# Screening crystals of two elements for a target mean nearest-neighbour distance

The goal is a mean nearest-neighbour distance of 2.31 Å, with a tolerance of 0.05 Å. We go through 9 crystals of two elements one at a time and calculate the mean nearest-neighbour distance with PET-OMat-S in UPET.

The following table gives the mean atomic mass of the candidates, known before the search.

| candidate | structure | mean atomic mass (u) |
|---|---|---|
| Ta5Nb | P2/m | 166 |
| SeO2 | P4_12_12 | 37 |
| V2O5 | Pbam | 26 |
| AgPt4 | C2/m | 178 |
| Al3Ir | P6_3/mmc | 68 |
| NiF2 | rutile | 32 |
| TaO2 | rutile | 71 |
| NiRu | P2/m | 80 |
| PbCl2 | Pnma | 93 |

The choice follows a trend in earlier results for crystals of two elements: where the mean atomic mass is higher, the mean nearest-neighbour distance is mostly larger as well. A calculation on NiRu opens the search and returns 2.54 Å. Since the value is too high, the next choice is SeO2, with a lower mean atomic mass of 37 u. The calculation returns 1.69 Å. The last two results suggest, by a linear estimate, a mean atomic mass of about 68 u, so the next candidate is Al3Ir (68 u). Its result is 2.53 Å. The search closes without a result after three runs. To reach 2.31 Å, the crystal needs mean atomic mass between 37 u and 68 u, according to the results so far and the search rule. The untried candidates all fall outside that range. Of the computed crystals, Al3Ir gives the closest value, 2.53 Å.